The search covers 15 crystals that contain nitrogen and looks for a density of 3.0 g/cm³, allowing 0.3 g/cm³. Candidates are calculated singly with SevenNet-0, using SevenNet 0.13.0. For all candidates the mean atomic mass is known in advance, as the following table shows.

```
candidate,structure,mean atomic mass (u)
Zr2HfTi2N5,I4/mmm,52.7
Zr3HfAlInN2,P3m1,77.7
Hf2TaNb2N5,Imm2,79.4
Al5GaP3N3,Cm,28.3
Ta3V2N5,P-6m2,71.5
In6PN5,Cm,65.8
Zn3BN3,P4/mmm,35.6
Ti4TaN5,Immm,44.2
LiScN2O7,C2,17.4
TaWN2,Imm2,98.2
ScGa2InN4,Pmmm,44.4
Ti2NClF2,Pmmm,30.5
HfTi2N3,R32,52.7
TiSiGe2N4O2,P1,30.9
Ti4CN2,I4/mmm,33.1
```

Since, among crystals that contain nitrogen, the density has mostly been higher where the mean atomic mass is higher, the workflow takes this into account when choosing the next candidate. The first calculation, for ScGa2InN4, yields 6.6 g/cm³. Since the result lies above the target, a crystal with a lower mean atomic mass is taken next: LiScN2O7, at 17.4 u, which gives 2.9 g/cm³. This crystal is therefore the one the search was looking for, and the search ends after two runs.